The aim here is to find the pressure at which Sc2TaNbO8 (Pnc2) has a band gap of 3.42 eV, to within 0.01 eV. The runs were done with r2SCAN in VASP 6.6.1. Calculations are available only at the following settings: 0, 4, 8, 12 and 16 GPa.

The search begins at 4 GPa, which gives 3.46 eV. The value is above the target. With only one point the direction is not yet known, so we tried 12 GPa next and got 3.52 eV. From the last two runs, a linear estimate places the target at about -1.3 GPa. At 0 GPa, the closest available setting, the result is 3.42 eV. That is close enough to the target of 3.42 eV, and the search ends.